### A search among films with (11-20) faces that contain chlorine for a given electron affinity

The goal was to identify which of 10 films with (11-20) faces that contain chlorine has an electron affinity of 1.744 eV to within 0.100 eV. For this purpose, the electron affinity was calculated with PBEsol in GPAW, one candidate after another. The candidates and their band gap, taken from earlier calculations, are summarised in the following table.

```
candidate           crystal structure                    film  band gap (eV)
Ca2SbCl(11-20)                   P3m1                   4.6 Å            1.4
Mg2AsCl(11-20)                    R3m                  10.9 Å            0.7
Li2HCl(11-20)                    R-3m                   5.0 Å            3.2
Cd4BiPCl2(11-20)                    –  9 Å, Bi at the surface            0.7
Tl2BrCl(11-20)                   R-3m                   9.1 Å            2.8
Na4H2BrCl(11-20)                    –  7 Å, Br at the surface            3.3
Na3YCl6(11-20)                    R-3                  14.1 Å            4.6
SrClF(11-20)                 P6_3/mmc                   6.2 Å            4.8
Cs2TiBr3Cl3(11-20)                R3m                   3.7 Å            2.0
CuAgBrCl(11-20)                  P3m1                   6.0 Å            1.5
```

Among films with (11-20) faces that contain chlorine, earlier results indicate that a larger band gap is mostly accompanied by a smaller electron affinity. This relation was used to select the next candidate.

The initial calculation, for Cd4BiPCl2(11-20), gives 4.104 eV. The value exceeds the target, and we therefore selected Na4H2BrCl(11-20), whose band gap of 3.3 eV is larger. Its calculation gives 1.690 eV. Its value matches the target of 1.744 eV within the tolerance, so this is the crystal that was sought.